Which of 15 crystals of three elements has a band gap of 1.229 eV, within 0.300 eV? We calculate the band gap candidate by candidate with PBE0 in the unnamed code. The crystal structures stem from an earlier relaxation with PBEsol. The candidates and their known mean atomic mass are:

| candidate | mean atomic mass (u) |
|---|---|
| Al2SbAs (R3m) | 63 |
| Mg2GeO4 (P-3m1) | 26 |
| SiGeO4 (C222_1) | 27 |
| LuCrO3 (Pnma) | 55 |
| GaAlP2 (P-4m2) | 40 |
| LuYF6 (P2/m) | 47 |
| ScInN2 (P-3m1) | 47 |
| InTlTe2 (I4/mcm) | 144 |
| ScGaN2 (Imma) | 36 |
| Ba3SiO5 (I4/mcm) | 58 |
| In2SbAs (R3m) | 107 |
| GaInAs2 (P3m1) | 84 |
| Pb6TeSe5 (P-6m2) | 147 |
| HfSiO4 (I4_1/a) | 45 |
| AlAgO2 (R-3m) | 42 |

Among crystals of three elements, a higher mean atomic mass has mostly gone together with a smaller band gap in earlier results, and the search makes use of this.

For ScInN2, the first candidate, we obtain a band gap of 2.481 eV. To lower the result, we pick Al2SbAs, whose mean atomic mass is higher at 63 u. The calculation gives 1.959 eV. The last two results define a line that meets the target at a mean atomic mass of roughly 85 u. We choose GaInAs2, with 84 u, and get 1.139 eV. The result lies within the tolerance. We take this crystal as the answer and end the search.